Target: an ionisation energy of 6.738 eV for Rb2TiCl6 (Fm-3m), within 0.006 eV. Setting varied: thickness of a film with (111) faces. Method: PBEsol in GPAW 26.7.0. The data set covers 5.7, 11.4, 17.1 and 22.8 Å and no other settings.

At 11.4 Å, the first run gives 6.660 eV. This is too low. One run does not show which way to go, so a second run is made at 17.1 Å. It gives 6.630 eV. The last step led away from the target. We turn back and run at 5.7 Å. This gives 6.740 eV. This matches the target of 6.738 eV within the tolerance. The search stops after three runs.

The table below lists all runs described above, in the order they were made.

| thickness (Å) | ionisation energy (eV) |
|---|---|
| 11.4 | 6.660 |
| 17.1 | 6.630 |
| 5.7 | 6.740 |